### Finding the biaxial strain in the (110) plane that gives YO (zinc blende) the wanted strain normal to the plane

The aim here is to find the biaxial strain in the (110) plane at which YO (zinc blende) has a strain normal to the plane of 1.39 %, to within 0.30 %, using CHGNet 0.3.0 in the chgnet package. We can run calculations at -2, -1, +1 and +2 %, and at no other settings.

We start at -2 %, which gives 3.13 %.
It is well established that a crystal that is stretched in a plane usually gets thinner across it. With the current value too high, the sensible next choice is -1 %, and it yields 1.52 %.
The result falls within the tolerance, which completes the search in two runs.